At which share of In replaced by Al does the Poisson's ratio of In6SbAs4P (Cm) come to 0.2794, within 0.0010? Calculations with PBEsol in the unnamed code are used to answer this. The available settings were limited to 0, 33.3, 50, 83.3 and 100 %.

With the setting at 50 %, the first result is 0.2855.
The result lies above the target. To find out which way to move, the next run is made at 33.3 %, which gives 0.2887.
From a linear estimate through the last two runs, the target lies near 82 %, so the next run is at 83.3 %, the closest setting available. It gives 0.2791.
This is within the tolerance, and the search ends after three runs.